# A scan over the biaxial strain in the (001) plane to reach a wanted minimum direct gap for WSe3 (P4/ncc)

Using the unnamed code with PBE+D3(BJ), we search for the biaxial strain in the (001) plane at which WSe3 (P4/ncc) has a minimum direct gap of 0.33 eV, to within 0.01 eV. Runs can be done at -3, -2, -1 and 0 %, but not at any setting in between or beyond.

The first run, at 0 %, gives 0.41 eV.
The first run used the setting at one end of the range, and its value came out too high. That leaves only settings on one side, so the next run uses -2 %. It gives 0.33 eV.
That meets the target of 0.33 eV. The search is complete after two runs.